Using PBE+D3(BJ) in CP2K 2026.2, I searched for the strain along [001] under uniaxial stress at which the calculated volume per atom of AlGaAsN (Pmm2) equals 16.135 Å³ to within 0.007 Å³. Calculations can be carried out only at the following settings: -3, -2, -1 and 0 %.

I started the search at 0 %, which gave 16.231 Å³.

The value obtained so far was too high. Since stretching a crystal usually gives it more volume, I chose -1 % as the next setting, which gave 16.186 Å³.

A linear estimate from the last two runs places the target near -2.1 %. I therefore ran at -2 %, the closest setting available, and obtained 16.140 Å³.

This is close enough to 16.135 Å³ to fall within the tolerance, so no further runs were needed.